**Finding the strain along [111] under uniaxial stress that sets the uniaxial stress of Si3SnC4 (P-43m)**

At what strain along [111] under uniaxial stress does the uniaxial stress of Si3SnC4 (P-43m) reach −7.9 GPa, to within 0.7 GPa? We answer this with calculations using r2SCAN in the unnamed code. The calculations can be carried out only at the following settings: -1.6, -0.8, +0.8 and +1.6 %.

Starting at +1.6 %, the result is 7.1 GPa. Our value is too high at this stage. Since more stretching needs more tensile stress, the next setting to try is +0.8 %, and it gives 3.6 GPa. A straight line through the last two runs reaches the target at about −1.83 %. The nearest available setting is −1.6 %, which gives −7.5 GPa. The run at −1.6 %, giving −7.5 GPa, satisfies the condition, and the search ends after three runs.

For reference, the following table gathers every run made in this exercise, in the order performed.

| strain (%) | uniaxial stress (GPa) |
|---|---|
| 1.6 | 7.1 |
| 0.8 | 3.6 |
| −1.6 | −7.5 |